### On the strain along [100] under uniaxial stress required for a given density of AlB2PN2 (I-4m2)

The aim is to find the strain along [100] under uniaxial stress at which the density of AlB2PN2 (I-4m2) equals 3.31 g/cm³, within a tolerance of 0.01 g/cm³. The calculations use LDA in VASP 6.6.1. The set of settings at which calculations were possible is limited to -3.6, -2.4, -1.2 and 0 %.

The search begins at 0 %, where the value obtained is 3.26 g/cm³. The search has so far produced a value that is too low. As stretching a crystal usually lowers its density, the next run is made at -1.2 %, which returns 3.29 g/cm³. A linear estimate from the last two runs places the target near -2.0 %. The closest setting that can be used is -2.4 %, and there the value is 3.31 g/cm³. Since this agrees with the target of 3.31 g/cm³ to within the tolerance, the search concludes after three runs.

All of the calculations mentioned in the preceding paragraphs are summarised below in chronological order.

| strain (%) | density (g/cm³) |
|---|---|
| 0 | 3.26 |
| -1.2 | 3.29 |
| -2.4 | 3.31 |